# Locating the pressure that gives Co7Cu2Ag3 (P3m1) a chosen lattice parameter c

Target: a lattice parameter c of 25.326 Å for Co7Cu2Ag3 (P3m1), within 0.020 Å. The setting varied is pressure, and each run uses PBEsol in GPAW 26.7.0. The choice of setting is confined to 0, 2.5, 5 and 10 GPa.

First run: 25.445 Å at 0 GPa. The value so far is too high. Since pressure usually shortens the lattice parameters, the next setting is 5 GPa, which gives 25.192 Å.

A straight line through the last two runs reaches the target at about 2.4 GPa. The nearest available setting is 2.5 GPa, which gives 25.314 Å. That is close enough to 25.326 Å, and the search finishes here.